Of 9 crystals of space group R32, one is sought whose minimum direct gap is 1.254 eV, within 0.080 eV. Runs use PBEsol in GPAW, one candidate after another. Values of formation energy for the candidates come from earlier calculations and are given below.

| candidate | formation energy (eV/atom) |
|---|---|
| CdSiO3 | -1.873 |
| Sc2SnPbO6 | -2.349 |
| YAlO3 | -3.181 |
| SrHfAl2O6 | -3.056 |
| ZnSiO3 | -2.114 |
| LaLuAl2O6 | -3.318 |
| Sc2ZrPbO6 | -2.884 |
| SrSc2ZrO6 | -3.309 |
| CaSc2ZrO6 | -3.328 |

Among crystals of space group R32, a higher formation energy has mostly gone with a smaller minimum direct gap in earlier results. The search uses this as a guide, within crystals of space group R32.

1. The search starts with Sc2ZrPbO6, whose minimum direct gap comes out at 2.301 eV.
2. Too high. The next candidate should have a higher formation energy, so Sc2SnPbO6 (-2.349 eV/atom) is tried. It gives 1.271 eV.

That result meets the target of 1.254 eV, and the search stops after two runs.